Matching a wanted mean nearest-neighbour distance within crystals that contain niobium

Which of 11 crystals that contain niobium has a mean nearest-neighbour distance of 2.03 Å, within 0.03 Å? We calculate the mean nearest-neighbour distance one candidate at a time with rSCAN in VASP.

The table below lists the mean atomic mass of each candidate, which is already known:

| candidate | structure | mean atomic mass (u) |
|---|---|---|
| NbMoN2 | P6_3/mmc | 54.22 |
| TiNb | CsCl type | 70.39 |
| NbRu | P4/mmm | 96.99 |
| LiNbO3 | R3c | 29.57 |
| NbW2Si5Ge | I4mm | 74.85 |
| ZrTi2NbSi8 | Pmm2 | 42.05 |
| NbWSb2 | P-6m2 | 130.07 |
| TiNb2N3 | I4/mmm | 45.95 |
| TaNbO5 | Cmcm | 50.55 |
| ScNbO4 | P2/c | 33.64 |
| KNbO3 | cubic perovskite | 36.00 |

Earlier results for crystals that contain niobium show that those with a higher mean atomic mass mostly have a larger mean nearest-neighbour distance. This guides the choice of candidates.

1. We begin with LiNbO3, which gives 1.93 Å.
2. The result falls short of the target. We move to a higher mean atomic mass and take KNbO3 (36.00 u), which yields 2.18 Å.
3. A straight line through the last two results puts the target at a mean atomic mass of about 32.14 u. Of the remaining candidates, ScNbO4 comes nearest (33.64 u), and it gives 1.96 Å.

The search ends without a match. From the results so far and the rule that guided the search, the wanted crystal should have a mean atomic mass between 33.64 u and 36.00 u, but none of the untried candidates lies in that range. The closest result was that of ScNbO4, at 1.96 Å.